## Matching a target band gap among crystals of four elements

Target: a band gap of 2.6 eV, within 0.1 eV. Candidates: 10 crystals of four elements. Method: revPBE in GPAW 26.7.0, one calculation per candidate. Before these calculations, the crystal structures were relaxed with PBEsol.

For every candidate, the mean atomic mass is known in advance, as the table shows.

```
candidate           mean atomic mass (u)
Sc2AlGaS6 (Cm)                        38
YScInN3 (Cmcm)                        48
SnGeSiC (Pmm2)                        58
CaYAsS (P4/mmm)                       59
HfTaNbC3 (P3m1)                       81
YAlGa2N4 (Pm)                         39
Mg2ZrHfO6 (P4/mmm)                    41
Ti2CdSnO6 (R3)                        42
Sc2AlInO6 (P-6m2)                     33
ScGaAs2O8 (P-4)                       33
```

Among crystals of four elements, a higher mean atomic mass has mostly gone with a smaller band gap in earlier results. That is used here to pick candidates.

1. For the first candidate, HfTaNbC3, the calculated band gap is 0.0 eV.
2. Too low, so the next pick has a lower mean atomic mass. That is YScInN3, at 48 u, and it comes out at 0.6 eV.
3. Below target. Next is Sc2AlInO6, chosen for its lower mean atomic mass (33 u), and it gives 2.6 eV.

That matches 2.6 eV closely enough, so this crystal is the one.